I search for the pressure at which the lattice parameter a of Pb2CBr2O3 (P4/mbm) comes to 8.2858 Å, accepting a deviation of 0.0300 Å. Each run is a PET-MAD-S 1.6 calculation in UPET 0.3.1. I can only carry out calculations at 0, 2.5, 5 and 7.5 GPa and at no other setting.

Starting at 0 GPa, I get 8.3673 Å. The result is too high. I know that pressure usually shortens the lattice parameters, so the next setting is 5 GPa. It gives 8.1039 Å. A linear estimate from the last two runs puts the target at about 1.5 GPa. I use the nearest setting, 2.5 GPa, and obtain 8.2207 Å. Since 0 GPa and 2.5 GPa are adjacent settings whose results straddle the target of 8.2858 Å, and both fall outside the tolerance, no setting succeeds. I report 2.5 GPa as the closest, with 8.2207 Å, and an interpolated estimate of about 1.4 GPa.